The volume per atom of ScAl2GaO6 (R3) should come to 9.999 Å³, within 0.020 Å³. The question is which biaxial strain in the (11-20) plane achieves this, and MACE-MPA-0 calculations in MACE 0.3.16 settle it. The calculations could be run only at -1.6, -0.8, 0, +0.8 and +1.6 %.

The first run, at +0.8 %, gives 9.909 Å³.

A known effect guides the next step: stretching a crystal usually gives it more volume. The value so far is too low. So the search moves to +1.6 %. That run gives 10.007 Å³.

At +1.6 %, the result is 10.007 Å³. That meets the target of 9.999 Å³. The search took two runs.